We want the mean nearest-neighbour distance of AlInAs2 (P-4m2) to come to 2.5027 Å, give or take 0.0020 Å, by changing the biaxial strain in the (001) plane. Each run is a calculation with PBEsol in VASP. Only the following settings are available for runs: -2.4, -1.2, 0, +1.2 and +2.4 %.

Starting at +2.4 %, we find 2.5316 Å. Here stretching a crystal usually moves its atoms apart. With the value so far too high, that places the next run at 0 %, and the result there is 2.5122 Å.

Drawing a straight line through the last two results, we expect the target near -1.2 %. We run at -1.2 %, the closest setting available, and obtain 2.5025 Å. Since this is within the tolerance, the search is finished after three runs.